At which pressure does the volume per atom of AlIn4BN6 (P3m1) come to 12.333 Å³, within 0.050 Å³? This is answered with PBEsol in VASP. The calculations cover only the settings 0, 4, 8, 12 and 16 GPa.

A first run is made at 0 GPa. The result is 13.115 Å³. So far the value is too high. It is known that pressure lowers the volume per atom. The search therefore moves to 8 GPa, which gives 12.498 Å³. A straight line through the last two runs reaches the target at about 10.1 GPa. The nearest setting available is 12 GPa. It gives 12.236 Å³. No setting meets the target of 12.333 Å³. It lies between the results for 8 GPa and 12 GPa, which are neighbours. Both miss the tolerance. The nearest result is 12.236 Å³, from 12 GPa. Linear interpolation puts the target at about 10.5 GPa.